For LiCl (rock salt), the share of Cl replaced by I is varied until the density equals 2.148 g/cm³ within 0.100 g/cm³. Each run is an r2SCAN calculation in GPAW 26.7.0. Runs are available only at the following settings: 0, 12.5, 50, 87.5 and 100 %.

Starting at 87.5 %, the calculation gives 3.878 g/cm³. Too high. To establish the direction, the next run is at 100 %, which gives 4.048 g/cm³. The last step went in the wrong direction. The next run is at 50 %, on the other side. It gives 3.237 g/cm³. Correct direction, insufficient step. Next: 0 %. Result: 2.093 g/cm³. This satisfies the tolerance, so no further runs are needed. Total: four runs.